What pressure brings the minimum direct gap of SrAgOF (P4/nmm) to 0.46 eV? We accept anything within 0.01 eV and find it with WC calculations in SIESTA 5.4.2. The settings we can run are 0, 2, 4 and 8 GPa, and those are the only ones available to us.

At 0 GPa, our first calculation comes out at 0.38 eV. Since the first run sat at one end of the range and its value was already too low, there is only one direction left to go. So we move to 2 GPa, which gives 0.42 eV. The linear estimate from the last two runs is about 4.0 GPa. We take 4 GPa, the nearest setting we have, which gives 0.45 eV. That falls within the tolerance, so we are done.